Problem: which of 10 crystals of four elements has an elastic constant C11 of 398.5 GPa, within 10.0 GPa? We calculate the elastic constant C11 one candidate at a time, with PET-MAD-S 1.6 in UPET.

Earlier calculations provide one number per candidate, the volume per atom. The table shows them.

| candidate | structure | volume per atom (Å³) |
|---|---|---|
| Na2TiWO6 | P4/mmm | 11.509 |
| MgZn4Te3Se2 | I-4m2 | 26.894 |
| CdHgTeS | R3m | 30.322 |
| Al4GeSb2Se | I-42m | 26.484 |
| Ca3Ag3BiP2 | P-6 | 21.988 |
| HfTi3As3C | R3m | 15.813 |
| LuCdCuAs2 | P3m1 | 21.504 |
| HfMoCN | P3m1 | 10.829 |
| YSc2GaN4 | R3m | 11.589 |
| Zn2HgTe2S | P3m1 | 27.686 |

Earlier results give us a guide for crystals of four elements. In them, the volume per atom and the elastic constant C11 mostly move in opposite directions. So a larger volume per atom points to a lower elastic constant C11. The first candidate is YSc2GaN4. Its elastic constant C11 comes out as 362.8 GPa. This is too low. So we choose a crystal with a smaller volume per atom: HfMoCN, with 10.829 Å³. It gives 480.3 GPa. The result exceeds the target. The next candidate should have a larger volume per atom. We take Na2TiWO6, whose volume per atom is 11.509 Å³, and obtain 403.5 GPa. The value matches the target within the tolerance. This crystal is the one sought, found after three runs.